Out of 11 indium-doped crystals, we want one whose maximum gap near the Fermi level comes to 4.3 eV, with a tolerance of 0.1 eV. The maximum gap near the Fermi level is computed with r2SCAN in the unnamed code, one candidate after another. For each candidate, the distance to the site's neighbours is known from previous calculations:

```
candidate,crystal structure,defect,mean distance to neighbours (Å)
LaAlO3,R-3c,"In-doped, cell of 40 atoms",2.086
Si3N4,P31c,"In-doped, cell of 28 atoms",2.037
La2MgGeO6,R-3,"In-doped, cell of 40 atoms",2.097
CaGe2O5,P-1,"In-doped, cell of 32 atoms",2.122
Mg5Zn2O7,C2/m,"In-doped, cell of 42 atoms",2.212
MgZn2Te3,Imm2,"In-doped, cell of 30 atoms",2.940
ZnAlGaSe4,I-4,"In-doped, cell of 35 atoms",2.588
ZnGeP2,I-42d,"In-doped, cell of 40 atoms",2.525
MgRh2O4,spinel,"In-doped, cell of 56 atoms",2.108
BN,wurtzite,"In-doped, cell of 72 atoms",1.924
GeSe2,I-42d,"In-doped, cell of 48 atoms",2.589
```

Within indium-doped crystals, earlier results link the two properties. Crystals with a larger distance to the site's neighbours mostly have a smaller maximum gap near the Fermi level, and we pick the next candidate with this in mind. The first candidate is In-doped CaGe2O5, and its maximum gap near the Fermi level comes out as 3.3 eV. We are below the target. The next crystal, In-doped BN, has a smaller distance to the site's neighbours (1.924 Å) and gives 5.6 eV. Fitting a straight line to the last two results gives a distance to the site's neighbours of about 2.036 Å. The best match left is In-doped Si3N4 (2.037 Å), which comes out at 4.3 eV. That matches the target within the tolerance, and the search ends with this crystal.